**Which biaxial strain in the (110) plane gives AgGaS2 (I-42d) the strain normal to the plane we want**

What biaxial strain in the (110) plane puts the strain normal to the plane of AgGaS2 (I-42d) at 2.832 %? Within 0.300 % is good enough. We try settings one by one with r2SCAN in the unnamed plane-wave code. We can't pick any setting we like. We can run at -3, -1.5, +1.5 and +3 %, and only there.

At +3 %, the result is -2.619 %. That's our starting point. The last value was too low. We know a crystal that is stretched in a plane usually gets thinner across it. That tells us the side to search. -1.5 % is next, and it gives 1.460 %. A linear estimate from the last two runs says about -3.0 %. Closest available is -3 %. It gives 3.034 %. Close enough to 2.832 %. We can stop.